Here is the question. Which of these 9 crystals that contain nitrogen has a mean nearest-neighbour distance of 1.476 Å, within 0.009 Å? We calculate the mean nearest-neighbour distance one candidate at a time, with PET-OMat-S+D3(BJ) in UPET 0.3.1.

For each candidate, the mean atomic mass is already known. Here it is:

| candidate | structure | mean atomic mass (u) |
|---|---|---|
| MgZn2Si3N6 | Cm | 26.95 |
| Mg4SiGeSn2N8 | P1 | 34.21 |
| Ga2InN3 | P3m1 | 49.38 |
| Zr3Ge3N8 | R3 | 43.12 |
| GaH3NF3 | Aem2 | 17.97 |
| GaInN2 | Pmc2_1 | 53.14 |
| LiInNCl | R3m | 42.80 |
| Ge3N4 | P6_3/m | 39.13 |
| Mg3Si2SnN6 | P31m | 27.65 |

Here is a rule of thumb for crystals that contain nitrogen. When the mean atomic mass is higher, the mean nearest-neighbour distance is mostly larger, too. Earlier results support this, and we use it to choose.

1. We calculate GaInN2 first and get 2.010 Å.
2. The value is above the target. Next comes a crystal with a lower mean atomic mass: MgZn2Si3N6, at 26.95 u. Its result is 1.781 Å.
3. Too high. We move to GaH3NF3, whose mean atomic mass is lower at 17.97 u. That gives 1.471 Å.

That is close enough to the target. This crystal is the one, and it took three runs to find.